W3MoSe8 (single layer): biaxial strain in its plane required for a given electron affinity

We look for the biaxial strain in its plane at which W3MoSe8 (single layer) has an electron affinity of 3.663 eV, within 0.020 eV. The runs use HSE06@PBE in GPAW 26.7.0. The geometries come from an earlier relaxation with r2SCAN. Runs can be carried out at 0, +1, +2 and +3 % and at no other setting.

Starting at 0 % gives 3.351 eV. The first run, made at the end of the available range, gave too low a value. This leaves the settings on one side only. Of these, +1 % is next, and it yields 3.511 eV. Fitting a straight line to the last two runs gives roughly +1.9 %. The closest setting is +2 %, where the value is 3.671 eV. The result lies within the tolerance, and the search stops here, after three runs.